For ZrSiC2 (P6_3mc), I searched for the biaxial strain in the (0001) plane that gives a minimum direct gap of 0.904 eV within 0.004 eV, using calculations with optB88-vdW in VASP 6.6.1. Runs were possible only at -3, -2, -1 and 0 %, so I had to choose from these values.

The first calculation was at -1 %, and the result was 0.865 eV. Since the result was too low and a single run did not show the direction, I ran a second calculation at -3 %, which gave 0.817 eV. A straight line through the last two runs reaches the target at about +0.6 %. The nearest setting I could use was 0 %, and it gave 0.906 eV. Because this result is within the tolerance of the target, I did not need any further runs.

The table below lists all of my runs in the order I made them.

| strain (%) | minimum direct gap (eV) |
|---|---|
| -1 | 0.865 |
| -3 | 0.817 |
| 0 | 0.906 |